At which pressure does GaSb (I-4m2) attain a lattice parameter a of 5.5257 Å, to within 0.0030 Å? This was determined from MACE-MPA-0 calculations performed with MACE 0.3.16. Calculations are available only at the following settings: 0, 0.5, 1 and 1.5 GPa.

We began at 0 GPa, which yields 5.5466 Å.

It is known that pressure usually shortens the lattice parameters. As the value so far was too high, the search moved to 0.5 GPa, where the result was 5.5254 Å.

The tolerance is thus satisfied, and the search terminates after two runs.